Let us ask at what strain along [001] under uniaxial stress the effective hole mass of Sc2Cd3SnO8 (Cm) equals 3.755 mₑ, allowing a tolerance of 0.030 mₑ. The answer comes from calculations with PBEsol, made in VASP. Only a discrete set of settings can be examined here, namely 0, +1, +2 and +3 %.

The first run, at 0 %, gives 3.687 mₑ.

The first run used a setting at one end of the available range, and its value came out too low. Only the settings on one side of it therefore remain, and the next is +2 %, which gives 3.972 mₑ.

The target thus lies between the results at 0 % and +2 %, so the next run is made at +1 %, between the two. It gives 3.759 mₑ.

The result meets the target of 3.755 mₑ within the tolerance, which ends the search after three runs.

Exactly 3.755 mₑ would lie, by interpolation between the runs, at about +0.94 %.